# Searching lead-doped crystals for a given change in volume per atom

In this exercise we search among 12 lead-doped crystals for one whose change in volume per atom is 1.549 % within 0.100 %. Each candidate is calculated in turn with r2SCAN in VASP. We start from what earlier calculations have already established, namely the distance to the site's neighbours of each candidate, given in the table that follows.

| candidate | crystal structure | defect | mean distance to neighbours (Å) |
|---|---|---|---|
| GaCd2AgTe4 | I-42m | Pb-doped, cell of 32 atoms | 2.99 |
| ScAlGaN3 | P3m1 | Pb-doped, cell of 24 atoms | 2.33 |
| Ba4Bi3 | I-43d | Pb-doped, cell of 28 atoms | 3.81 |
| Mg3BN3 | P6_3/mmc | Pb-doped, cell of 42 atoms | 2.51 |
| Al3InP4 | P-4m2 | Pb-doped, cell of 32 atoms | 2.68 |
| Na2TaO3 | C2/m | Pb-doped, cell of 36 atoms | 2.48 |
| Rh | fcc | Pb-doped, cell of 27 atoms | 2.76 |
| V | bcc | Pb-doped, cell of 54 atoms | 2.79 |
| AlGa2In2Sb5 | Imm2 | Pb-doped, cell of 30 atoms | 2.96 |
| GaB5As6 | Pmm2 | Pb-doped, cell of 24 atoms | 2.61 |
| SrTiO3 | I4/mcm | Pb-doped, cell of 40 atoms | 2.11 |
| SnSbPS6 | R3 | Pb-doped, cell of 36 atoms | 2.88 |

Earlier results for lead-doped crystals show that distance to the site's neighbours and change in volume per atom mostly move in opposite directions, so that a larger distance to the site's neighbours tends to go with a smaller value of change in volume per atom. We use this to guide the choice among the candidates. We start with Pb-doped Na2TaO3, for which the calculation gives 3.325 %. Since the result is too high, we choose Pb-doped SnSbPS6, whose distance to the site's neighbours of 2.88 Å is larger. The calculation gives 0.465 %. A linear estimate from the last two points places the target at a distance to the site's neighbours of roughly 2.73 Å. We therefore take Pb-doped Rh (2.76 Å), the nearest of those left, and obtain 2.256 %. The straight line through the two latest results meets the target at a distance to the site's neighbours of about 2.81 Å. Among the remaining crystals Pb-doped V, with 2.79 Å, is closest, and its result is 1.568 %. With this result the search ends, since the crystal matches the target of 1.549 %.